The aim was to find the biaxial strain in the (0001) plane at which the in-plane stress of BaTiO3 (R3m) reached 3.956 GPa, within 1.000 GPa. Calculations with WC in ABINIT 10.8.3 were used. Runs were possible only at -3, -1.5, +1.5 and +3 %.

The search started at +3 %, which gave 8.339 GPa.

It is known that more stretching needs more tensile stress. Because the current value was too high, −1.5 % was chosen next. It gave −5.364 GPa.

A linear estimate from the last two runs put the target near +1.6 %. The run at +1.5 %, the closest setting available, gave 4.577 GPa.

The result fell inside the tolerance, so no further runs were made. The search took three runs.